## Crystals of two elements with a prescribed minimum direct gap

Which of the 12 crystals of two elements has a minimum direct gap of 4.96 eV, within 0.20 eV, is found by calculating candidates in turn with LDA+U in VASP 6.6.1. Known in advance for every candidate: the mean atomic mass.

```
candidate        mean atomic mass (u)
FeSe2 (Pnnm)                     71.3
TiO2 (P4_2/mnm)                  26.6
TiO2 (fluorite)                  26.6
SiO2 (P4_2/mnm)                  20.0
TiO2 (I4_1/amd)                  26.6
MgO (rock salt)                  20.2
TiO2 (P3_121)                    26.6
HfO2 (P4_2/mnm)                  70.2
Sc2O3 (P-3m1)                    27.6
Y2O3 (P-3m1)                     45.2
CdS (wurtzite)                   72.2
In2O3 (P-3m1)                    55.5
```

In earlier results for crystals of two elements, the mean atomic mass and the minimum direct gap mostly move in opposite directions: a higher mean atomic mass, a smaller minimum direct gap. This trend guides the search among the candidates.

We start with FeSe2. The result is 1.44 eV. Since the value is below the target, we move to a lower mean atomic mass and take TiO2 (P4_2/mnm), whose mean atomic mass is 26.6 u. The result is 2.26 eV. The last result is too low, so the next candidate has a lower mean atomic mass: SiO2, with 20.0 u. It gives 5.67 eV. Fitting a straight line to the last two results gives a mean atomic mass of roughly 21.4 u. Of those left, MgO (20.2 u) is nearest, and its value is 5.04 eV. The result is within the tolerance, so this is the crystal that was looked for.